Tuning the mean nearest-neighbour distance of Si3N4 (P6_3/m) through the biaxial strain in the (0001) plane

The mean nearest-neighbour distance of Si3N4 (P6_3/m) depends on the biaxial strain in the (0001) plane. We look for the biaxial strain in the (0001) plane that gives 1.7083 Å, within 0.0020 Å. For this we run PBEsol calculations in the unnamed plane-wave code. The runs are limited to -2.4, -1.2, 0, +1.2 and +2.4 %.

The first setting tried is -1.2 %. It yields 1.7223 Å. The result so far is too high. We know that stretching a crystal usually moves its atoms apart. So the next run uses -2.4 %. It gives 1.7092 Å. The tolerance is met. The search took two runs in total.